### Screening crystals that contain aluminium for a target maximum zone-centre phonon frequency without LO shift

Worked exercise: from a list of 12 crystals that contain aluminium, identify one with a maximum zone-centre phonon frequency without LO shift of 371.4 cm⁻¹, give or take 5.0 cm⁻¹. The calculations use r2SCAN in VASP 6.6.1 and are done one by one. The following table lists the bulk modulus of the candidates, as found in earlier calculations.

| candidate | bulk modulus (GPa) |
|---|---|
| AlB2 (P6/mmm) | 193 |
| Al2InSb3 (Imm2) | 52 |
| Al2TeS (P4/mmm) | 64 |
| AlInAs2 (P3m1) | 66 |
| AlFe3 (Cu3Au type) | 171 |
| VAl (Cmmm) | 155 |
| AlNi (Pmmn) | 170 |
| V2Al (I4/mmm) | 161 |
| AlMo (Cmmm) | 191 |
| Cr2Al (I4/mmm) | 203 |
| BaAlGe (P-6m2) | 48 |
| AlP (zinc blende) | 91 |

Among crystals that contain aluminium, a higher bulk modulus has mostly gone with a higher maximum zone-centre phonon frequency without LO shift in earlier results, and this guides which candidate to try.

Take VAl first. Its calculated maximum zone-centre phonon frequency without LO shift is 339.7 cm⁻¹. The target has not been reached, and so the next choice is V2Al, with a higher bulk modulus (161 GPa). This gives 356.1 cm⁻¹. To bring the value up, we move to AlFe3, whose bulk modulus of 171 GPa is higher. Its result is 368.2 cm⁻¹. This is the crystal that meets the target of 371.4 cm⁻¹, and we stop after three runs.